## Search for a target mean nearest-neighbour distance among crystals of space group P4mm

Which of 15 crystals of space group P4mm has a mean nearest-neighbour distance of 2.6630 Å, within 0.0300 Å? To answer this, the mean nearest-neighbour distance is calculated for one candidate at a time with PBE+D3(BJ) in GPAW 26.7.0. For all candidates, the mean atomic mass is known already, as listed here.

```
candidate	mean atomic mass (u)
Ba2InAuCl8	73
In4Cu3Sn	96
MgTiO3	24
Li2Be2CS	13
In2BiSb	140
MgSnO3	38
Ca2SnPbF8	47
Fe4Te3Se	86
Li2Be2TeC	29
NaNbSb2O6	46
Ba2GaAuCl8	69
CuSnO2	54
Ni2TeSe	81
Zn2HgAsP	87
Ca2CdSnCl8	50
```

Guided by earlier results for crystals of space group P4mm, in which a higher mean atomic mass mostly came with a larger mean nearest-neighbour distance, the search picks its candidates accordingly.

1. First in line is Li2Be2CS. Its calculated mean nearest-neighbour distance is 2.0482 Å.
2. Since the result falls short of the target, the next candidate is Ba2GaAuCl8, with a higher mean atomic mass of 69 u. Its result is 2.6747 Å.

In total two runs were needed to find the crystal that was looked for.